### Tuning the minimum direct gap of ZrHfSn4S12 (single layer) by strain along a shortest lattice vector under uniaxial stress

The search concerns ZrHfSn4S12 (single layer) and asks which strain along a shortest lattice vector under uniaxial stress brings its minimum direct gap to 2.86 eV, within 0.01 eV. The answer is obtained from PBE0@PBE calculations in GPAW 26.7.0. All calculations used structures that had previously been relaxed with PBE. Calculations are available only at 0, +1, +2 and +4 %.

The first run, at 0 %, gives 2.61 eV.

A value that is too low at the very edge of the range leaves only one direction open. Accordingly, +2 % is tried next, with a result of 2.76 eV.

A straight line through the two most recent results suggests the target near +3.3 %. The closest available setting is at +4 %, and there the value is 2.86 eV.

The value is thus close enough to the target of 2.86 eV, and the search concludes.